Reaching a target volume per atom in Ni8Si7Ge (Pm) by adjusting the biaxial strain in the (100) plane

At what biaxial strain in the (100) plane does the volume per atom of Ni8Si7Ge (Pm) come to 12.06 Å³, within 0.02 Å³? Calculations with MACE-MPA-0 in MACE answer this. The available settings are limited to -2, -1, 0, +1 and +2 %.

Starting at 0 %, the result is 12.27 Å³.

Our current value is too high, and stretching a crystal usually gives it more volume. The search therefore moves to −2 %, which gives 12.05 Å³.

This lies within the tolerance around the target of 12.06 Å³, and the search stops after two runs.

If we interpolate between the runs, the value would be exactly 12.06 Å³ at roughly −1.91 %.